I look for an ionisation energy of 5.11 eV, within 0.10 eV, among 9 films with (110) faces that contain oxygen. The calculations are done with PBE in VASP, one crystal at a time.

From earlier calculations I already know the mean nearest-neighbour distance of each candidate:

```
candidate,crystal structure,film,mean nearest-neighbour distance (Å)
ZnO(110),zinc blende,11.5 Å,1.96
MgCO3(110),Pnma,9.4 Å,1.44
ZrSiO4(110),I4_1/amd,7.1 Å,1.73
HfSiO4(110),I4_1/amd,7.0 Å,1.73
LaOF(110),half-Heusler,10.2 Å,2.41
Y2Si2O7(110),C2/m,5.4 Å,1.75
Mg3Zn2O5(110),I4/mmm,4.3 Å,2.12
TaAlO4(110),I4_1md,6.9 Å,1.88
Ba2CaMoO6(110),Fm-3m,6.0 Å,2.11
```

I rely on a pattern seen earlier for films with (110) faces that contain oxygen: those with a larger mean nearest-neighbour distance mostly show a lower ionisation energy. For MgCO3(110), the first candidate, I find 6.55 eV. That is too high, so I turn to a crystal with a larger mean nearest-neighbour distance: Y2Si2O7(110), at 1.75 Å. It gives 6.09 eV. Drawing a straight line through the two latest points, I expect the target at a mean nearest-neighbour distance of about 2.41 Å. I take LaOF(110), at 2.41 Å, the nearest one left, and obtain 4.72 eV. A straight line through the last two results puts the target at a mean nearest-neighbour distance of about 2.22 Å. Of the crystals left, Mg3Zn2O5(110) comes nearest, at 2.12 Å, and it gives 5.10 eV. That is within the tolerance, so this is the crystal I was looking for.